This section determines the biaxial strain in the (0001) plane for which the mean nearest-neighbour distance of Mg2ZnO3 (P-3m1) is 2.094 Å within 0.002 Å. All runs use rigid-ion Morse in LAMMPS. Runs are available at -1.2, 0, +1.2 and +2.4 % and at no intermediate or further settings.

A first run at 0 % results in 2.104 Å. So far the result is too high. From physics, stretching a crystal usually moves its atoms apart. Accordingly, −1.2 % was run next, and it gave 2.093 Å. This is sufficiently close to the target of 2.094 Å, so the search ends after two runs.